Our task is to find the biaxial strain in the (0001) plane at which Sr3P2O8 (R-3m) has a minimum optical phonon frequency of 47.2 cm⁻¹, within 0.7 cm⁻¹. We shall do this by running LDA calculations in VASP. Each calculation has to use one of the settings listed here: -0.8, 0, +0.8 and +1.6 %.

Our first calculation is at +0.8 %. The result is 50.9 cm⁻¹. Too high, then. One run alone does not show the direction, so we also run at 0 %, which gives 55.3 cm⁻¹. If we draw a straight line through the last two results, it meets the target at roughly +1.47 %. We therefore run at +1.6 %, the closest available setting, and get 46.7 cm⁻¹. At +1.6 % the result is 46.7 cm⁻¹, which meets the target of 47.2 cm⁻¹. It took three runs.